The question is which of 11 crystals that contain mercury has a mean nearest-neighbour distance of 2.0306 Å, within 0.0300 Å. I calculate the mean nearest-neighbour distance with CHGNet 0.3.0 in the chgnet package, one candidate at a time. The mean atomic mass is known for all candidates, as listed below.

```
candidate      structure  mean atomic mass (u)
CdHgTeS              R3m                 118.2
TiHgO3              Imma                  59.3
Mg2Co3HgO6          P3m1                  43.5
CdHg2             P6/mmm                 171.2
ZnCdHgS3            P3m1                  79.1
Zn3HgS4            P-4m2                  65.6
ZnCdHg2Te4         P-42m                 136.2
Mg2ZnCd2HgTe6         C2                 108.8
Hg3WPb3Sb2O14       P321                  81.5
Cd5HgTe3Se3           Cm                 115.2
MgHgSe2            P-4m2                  95.7
```

The choice follows a trend from earlier results for crystals that contain mercury: a higher mean atomic mass mostly comes with a larger mean nearest-neighbour distance.

My first calculation is for Mg2ZnCd2HgTe6 and gives 2.7772 Å.

That is too high, so I take a crystal with a lower mean atomic mass next: TiHgO3, whose mean atomic mass is 59.3 u. It gives 2.0394 Å.

That is within the tolerance, so this is the crystal the search was for.